### Target density within crystals that contain sulfur

Looking for a density of 6.81 g/cm³ within 0.06 g/cm³ among 10 crystals that contain sulfur, calculating one candidate at a time with PBE+D3(BJ) in GPAW. The mean atomic mass of each candidate is already known:

| candidate | mean atomic mass (u) |
|---|---|
| TaBiS4 (P-6m2) | 86.36 |
| Hf2SeS3 (P3m1) | 88.69 |
| Zr2Hf3S10 (P-3m1) | 69.23 |
| In2Te2S (R-3m) | 103.38 |
| Fe4Te3S (I4mm) | 79.78 |
| TaReMo2S8 (P3m1) | 67.96 |
| CdHgSeS (P3m1) | 106.01 |
| GaAgSeS (Pm) | 72.16 |
| InAuTeS (R3m) | 117.86 |
| CuS2 (Pa-3) | 42.56 |

Among crystals that contain sulfur, a higher mean atomic mass mostly goes with a higher density in earlier results. We use that to guide the choice. TaReMo2S8 goes first and gives 6.43 g/cm³. That falls short. Trying a higher mean atomic mass with Fe4Te3S (79.78 u) gives 6.85 g/cm³. That matches 6.81 g/cm³ within the tolerance, so this is our crystal.